The question was at which biaxial strain in the (0001) plane the volume per atom of NbW3Se8 (P-6m2) reaches 22.04 Å³, to within 0.05 Å³. I've tried to answer it with r2SCAN+rVV10 calculations in the unnamed plane-wave code. I should mention that I'm limited to 0, +1, +2 and +3 %, and runs at any other setting aren't possible.

Starting at 0 %, I obtained 21.03 Å³. So far the value had come out too low. As stretching a crystal usually gives it more volume, the sensible next step was +1 %, and that run gave 21.36 Å³. Fitting a straight line to the last two runs points to about +3.1 %. The run at +3 %, as close to that as the settings allow, gave 22.04 Å³. That falls within the tolerance, so no further runs were needed.